## Band gap of crystals of three elements: search for a target value

Among 13 crystals of three elements, one with a band gap of 2.62 eV, within 0.20 eV, was sought. Each candidate was calculated in turn with r2SCAN+D3(BJ)-ATM in the unnamed code.

For each candidate the formation energy was known from earlier calculations, as listed in the following table.

\begin{tabular}{lrr}
\hline
candidate & structure & formation energy (eV/atom) \\
\hline
Nb2AsP & Imm2 & -0.98 \\
Hg4TeSe3 & P-43m & -0.22 \\
Ga2SbP & R3m & -0.28 \\
VCu3S4 & P-43m & -0.75 \\
Zr2SO3 & Pmn2\_1 & -3.08 \\
SrCa4O5 & C2/m & -3.21 \\
Ru3WO8 & Immm & -1.48 \\
BaSrO2 & P4/mmm & -2.87 \\
AlGa2As3 & Imm2 & -0.50 \\
Zr4HfO10 & Immm & -3.73 \\
SrMgO2 & P4/mmm & -2.63 \\
ScIn5N6 & P31m & -0.43 \\
CuBSe2 & I-42d & -0.19 \\
\hline
\end{tabular}

For crystals of three elements, a higher formation energy had mostly gone with a smaller band gap in earlier results, and this was used to decide which candidate to try.

First, CuBSe2 was calculated: 1.69 eV.

The value was below the target. A lower formation energy was needed, and Nb2AsP, at -0.98 eV/atom, gave 0.00 eV.

With Nb2AsP, the result moved away from the target despite its formation energy. The rule of thumb did not hold here, and the search went on. Being too low, the result pointed to a lower formation energy. SrCa4O5 (-3.21 eV/atom) was calculated next and gave 4.08 eV.

A linear estimate from the last two results pointed to a formation energy of about -2.41 eV/atom. The nearest remaining candidate was SrMgO2 (-2.63 eV/atom), which gave 2.62 eV.

This crystal met the target within the tolerance, so the search ended here.